This section determines, by LDA calculations in SIESTA 5.4.2, the strain along [001] under uniaxial stress that brings the band gap of ScInN2 (C2/m) to 1.127 eV within 0.007 eV. The geometries were taken from a prior relaxation with PBE. The set of permitted settings is restricted to -0.8, 0, +0.8 and +1.6 %.

The search begins at 0 %, where the value obtained is 1.077 eV. Result below target, direction unknown. Second run at +0.8 %: 1.030 eV.

From the last two runs a linear estimate gives about −0.85 %, so the next run is at −0.8 %, the nearest setting to it. It returns 1.123 eV. The deviation from 1.127 eV is within the tolerance. The search is complete after three runs.